The question addressed here is at which pressure the lattice parameter c of ZnSn2O3 (Cmm2) reaches 4.059 Å, within 0.030 Å. It is answered by PBE+D3(BJ) calculations in GPAW. Only the settings 0, 3, 6 and 9 GPa are accessible to the calculations.

The search begins at 0 GPa, where the value is 4.622 Å. The current value is too high. It is known that pressure usually shortens the lattice parameters. The search therefore moves to 6 GPa, which yields 4.181 Å. A straight line through the last two runs reaches the target at about 7.7 GPa. The nearest available setting, 9 GPa, gives 4.077 Å. The target, 4.059 Å, is thus reached within the tolerance after three runs.

The following table collects all runs described above, in chronological order.

```
pressure (GPa),c (Å)
0,4.622
6,4.181
9,4.077
```